AlNi (CsCl type): dependence of the volume per atom on pressure

Calculations with PET-OMAD-S in UPET 0.3.1 were used to find the pressure that brings the volume per atom of AlNi (CsCl type) to 11.33 Å³ within 0.03 Å³. Within this data set, the setting takes the values 0, 2.5, 5 and 7.5 GPa only.

The initial calculation at 2.5 GPa yields 11.55 Å³. The value obtained so far is too high, and pressure lowers the volume per atom. The search therefore moved to 5 GPa, where the result is 11.39 Å³. The previous change moved the value toward the target without reaching it. Continuing in the same direction, the run at 7.5 GPa gives 11.23 Å³. Between the adjacent settings 5 GPa and 7.5 GPa the result passes the target of 11.33 Å³, but at neither setting is it within the tolerance. The best available setting is 5 GPa (11.39 Å³). Interpolating linearly gives approximately 5.9 GPa.